Searching crystals of three elements for one with the wanted transverse speed of sound

The question was which of 11 crystals of three elements has a transverse speed of sound of 2.37 km/s, to within 0.10 km/s. I calculated the transverse speed of sound for one candidate at a time with WC in SIESTA. The candidates' mean nearest-neighbour distances, from calculations done earlier, are set out in this table:

| candidate | mean nearest-neighbour distance (Å) |
|---|---|
| MgGeAs2 (I-42d) | 2.51 |
| HfCdN2 (I4_1/amd) | 2.21 |
| MgZnS2 (P3m1) | 2.37 |
| GaAgTe2 (I-42d) | 2.68 |
| FeRuSe4 (P2/m) | 2.38 |
| Sc2GaN3 (I4/mmm) | 2.17 |
| LiBeP (P4/nmm) | 2.34 |
| CaLiSb (P4/nmm) | 2.95 |
| MgZrN2 (R-3m) | 2.24 |
| BaSnO3 (cubic perovskite) | 2.25 |
| AgInTe2 (I-42d) | 2.78 |

For crystals of three elements, previous results suggest that where the mean nearest-neighbour distance is larger, the transverse speed of sound is mostly lower. I let that guide the search.

AgInTe2 was calculated first and gave a transverse speed of sound of 1.50 km/s.

With the result too low, I turned to GaAgTe2, which has a smaller mean nearest-neighbour distance (2.68 Å), and obtained 1.62 km/s.

The value falls short, which calls for a smaller mean nearest-neighbour distance. MgGeAs2, with 2.51 Å, gave 2.42 km/s.

This crystal fits the target, so no further candidates needed checking.